## Crystals of space group I-4 that contain arsenic: selection of a crystal with a given transverse speed of sound

Among 16 crystals of space group I-4 that contain arsenic, a crystal with a transverse speed of sound of 2.04 km/s ± 0.06 km/s is sought. Candidates are calculated one after another using MACE 0.3.16 at the MACE-MPA-0 level. The table below lists the mean nearest-neighbour distance of the candidates, as determined in earlier calculations.

```
candidate    mean nearest-neighbour distance (Å)
ZnCdSn2As4                                 2.564
BeCdSnPbAs4                                2.437
MgHgSn2As4                                 2.655
Al4SbAs2P                                  2.448
Al2AsPO8                                   1.644
Al4AsP3O16                                 1.608
MgHgGe2As4                                 2.528
MgCdGe2As4                                 2.524
In4SbAs2P                                  2.654
Be2GeSnAs4                                 2.344
Mg2SiGeAs4                                 2.458
BAsO4                                      1.522
Al4As3PO16                                 1.680
MgHgPb2As4                                 2.677
AlGa4As5                                   2.479
Al4Sb2AsP                                  2.472
```

The choice of candidates is guided by earlier results for crystals of space group I-4 that contain arsenic, in which a larger mean nearest-neighbour distance mostly goes with a lower transverse speed of sound.

AlGa4As5 was calculated first and yielded 2.65 km/s. Since the value was above the target, MgHgPb2As4 was tried next, with a larger mean nearest-neighbour distance of 2.677 Å. The result was 1.20 km/s. Joining the last two results by a straight line, the target corresponds to a mean nearest-neighbour distance of approximately 2.562 Å. The calculation for ZnCdSn2As4, the nearest remaining candidate at 2.564 Å, gave 1.88 km/s. A straight line through the last two results put the target at a mean nearest-neighbour distance of about 2.537 Å. Of the remaining candidates, MgHgGe2As4 came nearest (2.528 Å) and gave 1.81 km/s. This step, with MgHgGe2As4, went the wrong way despite the rule of thumb, and the mean nearest-neighbour distance alone clearly does not settle the matter. The search is continued. Being below the target, the result points to a smaller mean nearest-neighbour distance. For MgCdGe2As4 (mean nearest-neighbour distance 2.524 Å), the calculation gave 2.06 km/s. The target of 2.04 km/s is thereby met within the tolerance, and this crystal is identified as the one sought.